The question here is at which thickness of a film with (11-20) faces the electron affinity of MgZnSe2 (R3m) reaches 3.17 eV, within 0.03 eV. I answered it with HSE06@PBE calculations in GPAW 26.7.0. The crystal structures had been relaxed with PBE before these calculations. The calculations can only be done at 4.1, 8.3, 12.4 and 16.6 Å.

The first run, at 12.4 Å, gives 3.65 eV. This is too high. One result is not enough to tell which way to change the setting. I therefore tried 16.6 Å, which gives 3.74 eV. The last change took the value further from the target. The next setting, 8.3 Å, lies in the opposite direction. It gives 3.51 eV. The result is closer to the target, but not close enough. I continued in the same direction to 4.1 Å. There the result is 3.16 eV. This is within the tolerance. The search is complete.

The next table summarizes the runs. Each row is one run, in the order it was made.

| thickness (Å) | electron affinity (eV) |
|---|---|
| 12.4 | 3.65 |
| 16.6 | 3.74 |
| 8.3 | 3.51 |
| 4.1 | 3.16 |